The aim is a crystal with an electron affinity of 3.0 eV, within 0.1 eV, chosen from 11 films with (11-20) faces. Candidates are calculated one by one with HSEsol in VASP 6.6.1. For the structures I relied on a prior relaxation with LDA, a separate method from the one behind these numbers.

Here is the band gap of each candidate, as found in earlier calculations.

```
candidate         crystal structure                    film  band gap (eV)
NaYF4(11-20)                      –   8 Å, Y at the surface          7.949
AlIn2Sb3(11-20)                P3m1                   6.7 Å          0.531
TlBiTeSe(11-20)                 R3m                   4.3 Å          1.750
ScAlN2(11-20)                   R3m                   9.7 Å          3.098
MgSnSeS(11-20)                  R3m                   5.9 Å          2.262
BP(11-20)                  wurtzite                   4.7 Å          0.845
Na2YTlF8(11-20)                   –  8 Å, Tl at the surface          5.417
ScAlCu2O4(11-20)              P-3m1                   7.5 Å          3.023
Hg2TeSe(11-20)                 P3m1                   6.6 Å          1.768
Al2InSb3(11-20)                P3m1                   8.8 Å          1.272
NaNbSeS(11-20)                P-6m2                   8.5 Å          0.467
```

Earlier results for films with (11-20) faces show that those with a larger band gap mostly have a smaller electron affinity. I use this to guide my choice. The first candidate is ScAlCu2O4(11-20). It gives 1.9 eV. Too low, then. I move to Al2InSb3(11-20), whose band gap is smaller at 1.272 eV, and get 4.0 eV. A straight line through the last two results puts the target at a band gap of about 2.106 eV. Of the crystals left, MgSnSeS(11-20) comes nearest, at 2.262 eV, and it gives 3.0 eV. This is near enough to 3.0 eV, and I take this crystal as the one sought.